A crystal with a chosen bulk modulus from among crystals that contain aluminium

Using UPET 0.3.1 with PET-OMat-S, we calculate the bulk modulus of 14 crystals that contain aluminium, one at a time, until one reaches 218 GPa within 4 GPa. We start from the formation energy of the candidates, as found in earlier calculations.

| candidate | formation energy (eV/atom) |
|---|---|
| Al5CuWMo (P4/mmm) | -0.183 |
| La2Al3Fe (R-3m) | -0.313 |
| ZrTiAl6 (I4mm) | -0.430 |
| YAl2SiGe (P3m1) | -0.399 |
| YScAlN3 (Cmmm) | -1.434 |
| La2AlGaNi8 (P-6m2) | -0.418 |
| SrAlSn (P-6m2) | -0.404 |
| Al3CoAgPt (P4mm) | -0.526 |
| AlInSbN (P3m1) | -0.009 |
| Al4InN5 (Immm) | -0.840 |
| Al8Ni5Cu2Ru (Cmmm) | -0.555 |
| Al6CoRh (P-6m2) | -0.516 |
| Al2InAsN2 (Imm2) | -0.649 |
| Al6P5N (P31m) | -0.687 |

Among crystals that contain aluminium, a higher formation energy has mostly gone with a lower bulk modulus in earlier results. We use this to pick candidates. Starting with Al3CoAgPt, we obtain a bulk modulus of 133 GPa. The value is too low, and Al4InN5, having a lower formation energy of -0.840 eV/atom, is therefore examined. It gives 220 GPa. That matches the target of 218 GPa, so this is the crystal sought.